## AlAgS2 (I-42d): the biaxial strain in the (100) plane that gives a wanted band gap

We searched for the biaxial strain in the (100) plane that brings the band gap of AlAgS2 (I-42d) to 1.96 eV within 0.01 eV, using AM05 in VASP. Runs are available only at -2, -1, 0, +1 and +2 %.

The run at 0 % comes first and gives 1.92 eV. That is too low, and one run does not show which way to go, so a second run follows at +1 %. It gives 1.89 eV. A linear estimate from the last two runs puts the target at about -1.3 %, so we run the closest setting, -1 %, and get 1.94 eV. From a straight line through the last two runs, the estimate is -1.8 %. The run at -2 %, nearest to it, gives 1.97 eV. The result is within tolerance, which ends the search after four runs.